We look for the pressure that gives Ga2CdAs2 (Cmmm) a lattice parameter b of 19.218 Å, within 0.030 Å. Each run is an r2SCAN+D3(BJ) calculation in the unnamed plane-wave code. Runs were possible at a fixed set of settings only. These were 0, 2, 4 and 6 GPa.

The first run is at 0 GPa. It gives 19.501 Å. The search tries 4 GPa next and gets 19.133 Å. The reason for this choice is simple. The value was too high, and pressure usually shortens the lattice parameters.

The target lies between the results at 0 GPa and 4 GPa. So we try 2 GPa, which lies in between. It gives 19.305 Å. So the search stops here. The results for 2 GPa and 4 GPa, which are neighbours, enclose 19.218 Å. Still, neither is within the tolerance. The closer result belongs to 4 GPa: 19.133 Å. A straight line between the two would meet the target at about 3.0 GPa.

All of these runs are collected in the table below. They appear in the order they were made.

| pressure (GPa) | b (Å) |
|---|---|
| 0 | 19.501 |
| 4 | 19.133 |
| 2 | 19.305 |